This search went through 10 crystals of four elements to find one with an effective electron mass of 1.5 mₑ, within 0.1 mₑ, with the effective electron mass obtained for each candidate in turn from rVV10 calculations in the unnamed code.

The band gap of each candidate was already known from earlier calculations and is listed below.

\begin{tabular}{lr}
\hline
candidate & band gap (eV) \\
\hline
PbH9C3I (P2\_1/m) & 2.8 \\
HfTi2Ge3O9 (P4mm) & 1.5 \\
Ge4PbTe4S (R3m) & 0.7 \\
NiIClO8 (R3) & 1.0 \\
ThCa2HfBr12 (Pmm2) & 1.1 \\
H5C5N3O (P-1) & 2.1 \\
Hg3Bi2S2Cl8 (C2/m) & 2.7 \\
GeSnBi4S8 (C2/m) & 0.5 \\
ScPbAsI2 (P-6m2) & 0.7 \\
Al2Bi2Te3S3 (Pm) & 0.4 \\
\hline
\end{tabular}

Earlier results for crystals of four elements showed that those with a larger band gap mostly had a larger effective electron mass, and this guided the choice of candidates.

The first candidate was NiIClO8, whose effective electron mass came out at 0.7 mₑ.

Since the value was too low, the next candidate had a larger band gap. This was Hg3Bi2S2Cl8, with a band gap of 2.7 eV, and it gave 1.5 mₑ.

That result matched 1.5 mₑ within the tolerance, so the search stopped after two runs.